**Which value of the biaxial strain in the (001) plane gives Co2NiCu3Ir2 (P1) the required density**

We want the biaxial strain in the (001) plane that brings the density of Co2NiCu3Ir2 (P1) to 12.32 g/cm³, with a tolerance of 0.02 g/cm³. To find it, we run calculations with PBE in the unnamed code at several settings. Only the settings -0.8, 0, +0.8 and +1.6 % are open to us, so we work with these.

We start at 0 %. The result is 12.58 g/cm³.
With the result too high, we use a piece of physics: stretching a crystal usually lowers its density. That puts the next setting at +1.6 %, and the calculation gives 12.32 g/cm³.
This meets the target of 12.32 g/cm³ within the tolerance, which took two runs in all.